Let us ask at what biaxial strain in the (0001) plane the density of MoSiC2 (P3m1) equals 5.221 g/cm³, allowing a tolerance of 0.010 g/cm³. The answer comes from calculations with PBE, made in VASP. Only a discrete set of settings can be examined here, namely -1.5, -0.75, 0, +0.75 and +1.5 %.

The search starts at 0 %, where the calculation gives 5.269 g/cm³. The value so far is too high. Since stretching a crystal usually lowers its density, the next setting lies on the side that corrects this, and it is +0.75 %. It gives 5.216 g/cm³. That is within the tolerance, and the search stops here. An interpolation between the runs places the exact value of 5.221 g/cm³ at about +0.679 %.